### Setting the minimum direct gap of KLaTi2O6 (P4/mmm) by varying the biaxial strain in the (001) plane

The task is to find the biaxial strain in the (001) plane at which KLaTi2O6 (P4/mmm) has a minimum direct gap of 2.094 eV, to within 0.006 eV. Each run uses WC in GPAW 26.7.0. The structures used here come from an earlier relaxation with PBEsol. Runs can only be done at -2.4, -1.2, 0, +1.2 and +2.4 %. Nothing in between is available.

A first run at 0 % gives a value of 2.048 eV. This is too low, and a single run does not show which way to go. A second run at +2.4 % gives 1.974 eV. A straight line through the two latest runs crosses the target at about −1.5 %. The run at −1.2 %, nearest to this, gives 2.083 eV. Right direction, but too short a step. The run at −2.4 %, further on, yields 2.114 eV. Neither −2.4 % nor −1.2 %, adjacent among the available settings, gives a result within the tolerance, although their results enclose 2.094 eV. The closer of the two is −1.2 % with 2.083 eV. A linear estimate places the crossing at about −1.6 %.